# Finding the number of layers for a target band gap in HfS2 (CdI2 type)

At which number of layers does the band gap of HfS2 (CdI2 type) come to 1.024 eV, within 0.010 eV? This is answered with calculations in GPAW 26.7.0, using PBEsol. The crystal structures had been relaxed beforehand with a different method, PBE+D3(BJ). Calculations are available only at 1, 2, 3 and 5 layers.

The first setting tried is 1 layer. The calculation gives 1.116 eV. With the starting setting at the edge of what is available and its result above the target, the search can only proceed in one direction. It moves to 3 layers, where the calculation returns 0.989 eV. The results at 1 layer and 3 layers bracket the target. So 2 layers, between these two, is tried next. It gives 1.030 eV. That meets the target of 1.024 eV. No further runs are needed.